Screening crystals of four elements by maximum zone-centre phonon frequency without LO shift

We have 10 crystals of four elements and want the one whose maximum zone-centre phonon frequency without LO shift is 349 cm⁻¹, give or take 20 cm⁻¹. Using SevenNet-l3i5 in SevenNet, we compute the maximum zone-centre phonon frequency without LO shift candidate by candidate. For each candidate we already know the mean atomic mass, shown in the table below.

```
candidate    structure  mean atomic mass (u)
HfVCN             P3m1                  63.9
Cd7Te2Se2S3       Imm2                  92.6
Ba2SrTi3O9          Pm                  43.3
Ti2Ta5SiC6         R3m                  78.6
K3Ta2NbO9       P4/mmm                  47.7
VGaSi2O8         I-4m2                  25.4
InPb2BiO6        Fm-3m                  83.4
TiAl5CoW        P4/mmm                  53.2
Al5CuWMo        P4/mmm                  59.8
ZrHfVN3           P3m1                  60.4
```

For crystals of four elements, earlier results suggest a simple rule: a higher mean atomic mass mostly means a lower maximum zone-centre phonon frequency without LO shift. We follow it here.

The first candidate is TiAl5CoW, and its maximum zone-centre phonon frequency without LO shift comes out as 383 cm⁻¹. That is too high, so next we take a crystal with a higher mean atomic mass: Al5CuWMo, whose mean atomic mass is 59.8 u. It gives 343 cm⁻¹. This is the crystal we were looking for, found after two runs.